### Control of the Fermi velocity of CdTe (rock salt) by the biaxial strain in the (001) plane

The aim is to find the biaxial strain in the (001) plane that brings the Fermi velocity of CdTe (rock salt) to 5.55 ×10⁵ m/s within 0.01 ×10⁵ m/s. We calculate this with PBEsol in GPAW. We compute this quantity only at -0.5, 0, +0.5 and +1 %.

We start at 0 % and obtain 5.61 ×10⁵ m/s. This lies above the target, and one point cannot show how the value changes, so a second run follows at +1 %. It gives 5.50 ×10⁵ m/s. The straight line through the two most recent points crosses the target at roughly +0.55 %. Running at +0.5 %, as close as the settings allow, gives 5.55 ×10⁵ m/s. With this value inside the tolerance around the target of 5.55 ×10⁵ m/s, the search concludes.

The following table collects every run in the order we carried it out.

| strain (%) | mean Fermi velocity (×10⁵ m/s) |
|---|---|
| 0 | 5.61 |
| 1 | 5.50 |
| 0.5 | 5.55 |